Target volume per atom of FeCo2Ni (C2/m): determination of the strain along [010] under uniaxial stress

At which strain along [010] under uniaxial stress does the volume per atom of FeCo2Ni (C2/m) reach 11.29 Å³, within 0.01 Å³? Calculations with PBE in GPAW answer this. Settings other than -1.5, 0, +1.5 and +3 % are not available.

Starting at 0 % gives 11.18 Å³. So far the value is too low, and stretching a crystal usually gives it more volume. This points to +3 %, which gives 11.29 Å³. The target 11.29 Å³ is met within the tolerance, which ends the search after two runs.